From 12 crystals of four elements, a crystal is to be identified whose longitudinal speed of sound is 6.1 km/s, within 0.1 km/s. The longitudinal speed of sound is obtained one candidate at a time from PET-OMat-S calculations in UPET.

Earlier calculations give the following values of volume per atom for the candidates.

\begin{tabular}{lrr}
\hline
candidate & structure & volume per atom (Å³) \\
\hline
Fe2Ni2Pd3Pt & Amm2 & 13.57 \\
TaNb3As2P2 & Pmm2 & 16.96 \\
Al3NiCuRh & P4mm & 12.96 \\
TiMnCo4Sn2 & P4/nmm & 13.79 \\
GaIn2AuSb4 & R3m & 33.13 \\
NbW2CN2 & Cm & 11.34 \\
CoIrSiGe & P2\_1 & 13.30 \\
K4NaAgCl6 & Cmmm & 29.29 \\
AlGaInSb3 & Cc & 32.10 \\
PtGeTeS & R3m & 20.65 \\
Mn3FeCo4B4 & Amm2 & 8.81 \\
Al3Co4SiGe4 & I-42m & 14.75 \\
\hline
\end{tabular}

Among crystals of four elements, the longitudinal speed of sound has in earlier results mostly fallen as the volume per atom rises, and the search is guided accordingly.

The first candidate is CoIrSiGe, whose longitudinal speed of sound comes out as 4.4 km/s. To raise the result, the search moves to a smaller volume per atom: Mn3FeCo4B4, with 8.81 Å³, gives 6.9 km/s. The last two results, joined by a straight line, point to a volume per atom of about 10.25 Å³. The nearest candidate left is NbW2CN2 (11.34 Å³), which gives 6.3 km/s. A straight line through the last two results puts the target at a volume per atom of about 12.18 Å³. Of the crystals left, Al3NiCuRh comes nearest, with 12.96 Å³. It gives 6.1 km/s. The result matches the target of 6.1 km/s within the tolerance, so this crystal is the one looked for, found after four runs.